Nb7Ni6 (R-3m): setting the volume per atom through the choice of biaxial strain in the (0001) plane

The aim was a volume per atom of 14.999 Å³ for Nb7Ni6 (R-3m), to within 0.020 Å³, by adjusting the biaxial strain in the (0001) plane. The calculations used CHGNet 0.3.0 in the chgnet package. The available settings are limited to 0, +1, +2 and +3 %, so the answer has to be taken from among these.

At 0 %, the calculation gives 14.685 Å³. Because stretching a crystal usually gives it more volume, and the current value is too low, the appropriate next step is +1 %. The run there gives 14.765 Å³. The last step went the right way but not far enough, so the next run was at +2 %, further on. It gave 14.868 Å³. Linearly, the target would be reached at about +3.3 %. The nearest setting available is +3 %, and it yields 15.003 Å³. The target is met at +3 %, where the calculation gives 15.003 Å³. In total, four runs were made.